Share of Pd replaced by Co needed for a chosen lattice parameter a in Pd (fcc)

Which share of Pd replaced by Co brings the lattice parameter a of Pd (fcc) to 3.9117 Å within 0.0200 Å? Runs with rSCAN in VASP answer this. We can only run the calculations at 0, 25, 50, 75 and 100 %.

A first calculation at 50 % returns 3.7424 Å. The value is too low, but the direction is not yet known. A second run at 75 % gives 3.6294 Å.

This step moved away from the target. A run at 0 %, on the opposite side, gives 3.9078 Å. The run at 0 % gives 3.9078 Å, which meets the target of 3.9117 Å. In all, three runs were needed.